Using G0W0@PBE in VASP, I calculate the minimum direct gap of 9 crystals that contain beryllium one at a time until one gives 7.31 eV within 0.20 eV. The geometries used here had been relaxed with PBE in advance. Below, the candidates are listed with their known mean atomic mass.

```
candidate     structure  mean atomic mass (u)
La2BeP2Te         P-6m2                  79.4
BeS         zinc blende                  20.5
ZnBeS2             P3m1                  34.6
ZnBeSe2            P3m1                  58.1
MgBe3O4            P3m1                  14.4
BeSe        zinc blende                  44.0
Sc2BeP2Te         P-6m2                  48.1
BePdF6              R-3                  28.7
NaBe2BO3F2          R32                  15.3
```

Earlier results for crystals that contain beryllium show that those with a higher mean atomic mass mostly have a smaller minimum direct gap. I used this to choose among the candidates.

Starting with Sc2BeP2Te, I obtain a minimum direct gap of 2.40 eV. The result is too low. I move to a lower mean atomic mass and try MgBe3O4 (14.4 u), which gives 7.24 eV. It matches the target of 7.31 eV, so the search ends with this crystal.